The aim was to find which of 10 crystals of space group R3m that contain arsenic had a formation energy of -1.1279 eV/atom, within 0.0200 eV/atom. The formation energy was calculated for one candidate at a time with rev-vdW-DF2 in CP2K. Each candidate's volume per atom, as obtained in earlier calculations, is given in the following table.

| candidate | volume per atom (Å³) |
|---|---|
| GaInSbAs | 30.2 |
| GaAsTeSe2 | 24.8 |
| AlGaSbAs | 27.0 |
| Y2Pt2SbAs | 23.1 |
| AlIn4As5 | 28.3 |
| GePbAs2 | 31.8 |
| SnPbAs2 | 35.2 |
| Ga2In2Sb3As | 31.6 |
| As2Te2S | 25.4 |
| Al7Sb3As4 | 26.3 |

Earlier data on crystals of space group R3m that contain arsenic linked a larger volume per atom with a higher formation energy in most cases. This relation, limited to crystals of space group R3m that contain arsenic, directed the search.

1. The search began with As2Te2S, which gave -0.0949 eV/atom.
2. Since the value exceeded the target, Y2Pt2SbAs was chosen for its smaller volume per atom of 23.1 Å³. Its result was -1.1391 eV/atom.

This crystal met the target, so the search stopped here.